We seek the strain along [010] under uniaxial stress for which the mean nearest-neighbour distance of AlGa2As3 (Imm2) equals 2.4427 Å within 0.0009 Å. The calculations are done with GFN1-xTB using tblite 0.8.0. Runs were possible only at the settings -0.8, 0, +0.8 and +1.6 %.

The first run, at 0 %, gives 2.4443 Å.

The value obtained so far is too high. Since stretching a crystal usually moves its atoms apart, the search moves to -0.8 %. This run gives 2.4399 Å.

The settings -0.8 % and 0 % are neighbours, and their results bracket the target of 2.4427 Å. Both results miss the tolerance. The closest result, 2.4443 Å, comes from 0 %. Interpolating linearly between the two gives an estimate of about -0.29 %.